## Finding the pressure at which Ti (P6/mmm) reaches the wanted density

At what pressure does Ti (P6/mmm) reach a density of 4.97 g/cm³, to within 0.02 g/cm³? I run PET-OMAD-S calculations in UPET 0.3.1 to answer that. I can run the calculations at 0, 3, 6 and 12 GPa and at no other settings.

My first run is at 0 GPa. It gives 4.83 g/cm³. At this point the result is too low, and pressure raises the density. That points to 6 GPa, and the run there gives 5.08 g/cm³. From the last two runs, a linear estimate gives about 3.4 GPa. The nearest available setting is 3 GPa, and there I get 4.96 g/cm³. This meets the target 4.97 g/cm³ within the tolerance, so no further runs are needed.

I put all the runs described so far into the following table, in the order I made them.

```json
[
  {"pressure (GPa)": 0, "density (g/cm³)": 4.83},
  {"pressure (GPa)": 6, "density (g/cm³)": 5.08},
  {"pressure (GPa)": 3, "density (g/cm³)": 4.96}
]
```